Target mean nearest-neighbour distance: a search among crystals of space group Cmm2

Which of 11 crystals of space group Cmm2 has a mean nearest-neighbour distance of 2.9061 Å, within 0.0300 Å? The mean nearest-neighbour distance is calculated for one candidate at a time, with SevenNet-l3i5 in SevenNet 0.13.0.

Candidates and their known mean atomic mass:

<table>
<tr><th>candidate</th><th>mean atomic mass (u)</th></tr>
<tr><td>MnFe2NiB2</td><td>41.16</td></tr>
<tr><td>Zr2SiGeO8</td><td>34.26</td></tr>
<tr><td>MnFe2PdB2</td><td>49.11</td></tr>
<tr><td>NbIrRu2O8</td><td>51.27</td></tr>
<tr><td>CaZrAg2Te4</td><td>107.18</td></tr>
<tr><td>MnFe2CoB2</td><td>41.20</td></tr>
<tr><td>Ti2NbVO8</td><td>30.63</td></tr>
<tr><td>Nb2WMo3</td><td>109.58</td></tr>
<tr><td>Si2GeSnO8</td><td>31.29</td></tr>
<tr><td>Ta2MoO8</td><td>53.26</td></tr>
<tr><td>Ba3Ti2SnO9</td><td>51.36</td></tr>
</table>

Guide for this search: among crystals of space group Cmm2, those with a higher mean atomic mass mostly have a larger mean nearest-neighbour distance. This comes from earlier results.

MnFe2NiB2 is calculated first. It gives 2.1325 Å. The value is too low, so the search moves to a higher mean atomic mass. CaZrAg2Te4 has 107.18 u, and its result is 2.9086 Å. CaZrAg2Te4 meets the target with 2.9086 Å. The search took two runs.